## Candidates among crystals of space group R-3m that contain tungsten for a chosen density of states near the Fermi level

The aim is to find which of 12 crystals of space group R-3m that contain tungsten has a density of states near the Fermi level of 1.337 states/eV per atom, to within 0.040 states/eV per atom. The density of states near the Fermi level is calculated for one candidate at a time with PBEsol in VASP.

Earlier calculations give the following volume per atom for the candidates:

| candidate | volume per atom (Å³) |
|---|---|
| HfW | 18.20 |
| VMn4Cr2W | 11.53 |
| CrW4 | 14.92 |
| Ru3W | 14.19 |
| WMo4 | 15.82 |
| CoCuW4 | 15.68 |
| NbWC2 | 10.70 |
| Nb2V2WC5 | 9.97 |
| VWC2 | 9.55 |
| TaWC2 | 10.60 |
| Ta2NbW2C5 | 10.69 |
| Zr2VMn4W | 13.73 |

In earlier results for crystals of space group R-3m that contain tungsten, those with a larger volume per atom have mostly had a higher density of states near the Fermi level. This trend, which holds for crystals of space group R-3m that contain tungsten, is used to guide the choice. Starting with Zr2VMn4W, the result is 0.627 states/eV per atom. Since this lies below the target, the next candidate is HfW, with a larger volume per atom of 18.20 Å³. It gives 1.297 states/eV per atom. This is the crystal that matches 1.337 states/eV per atom, so the search finishes here.